The aim is to find the share of Al replaced by Ga at which Al2InN3 (Cmc2_1) has a refractive index of 2.396, to within 0.009. Calculations were performed with PBEsol using the unnamed code. Calculations are available only at the following settings: 0, 25, 50 and 75 %.

The search begins at 50 %, where the result is 2.456.

Being too high, the result calls for a second run. With no direction known from one run, 75 % is chosen, giving 2.527.

A straight line through the last two runs reaches the target at about 29 %. The nearest available setting is 25 %, which gives 2.401.

The search therefore ends, having required three runs in total.

A complete list of the runs described above follows, arranged in the order of execution.

| share replaced (%) | long-wavelength refractive index |
|---|---|
| 50 | 2.456 |
| 75 | 2.527 |
| 25 | 2.401 |